TaSbO5 (P2/m): adjusting biaxial strain in the (001) plane to reach a prescribed volume per atom

This search seeks the biaxial strain in the (001) plane for which TaSbO5 (P2/m) has a volume per atom of 14.37 Å³, with a tolerance of 0.02 Å³. Each run is a MACE-MPA-0 calculation performed in MACE. Within this study, a crystal can be evaluated at 0, +0.8, +1.6 and +2.4 % only.

Starting at 0 %, one obtains 14.24 Å³. So far the value is too low. It is known that stretching a crystal usually gives it more volume. The search therefore moves to +1.6 %, and the result is 14.50 Å³.

A linear estimate from the two latest runs gives approximately +0.80 %. The nearest available setting is +0.8 %, where the result is 14.37 Å³. This value satisfies the tolerance, and the search therefore ends.